# Search over pressure for a target mean nearest-neighbour distance in HgI (I4/mmm)

For HgI (I4/mmm), we searched for the pressure at which the mean nearest-neighbour distance equals 2.730 Å to within 0.001 Å, using MACE-MPA-0+D3(BJ) as implemented in MACE. Only the settings 0, 0.5, 1 and 2 GPa are accessible in these calculations.

A first run at 1 GPa gives 2.733 Å. The result is too high, but with only one point the direction of change is unknown. A second run at 0 GPa gives 2.727 Å. Fitting a straight line to the last two points gives an estimate of about 0.50 GPa. The next run is at the nearest available setting, 0.5 GPa, and gives 2.730 Å. That result lies within the tolerance, so the search stops after three runs.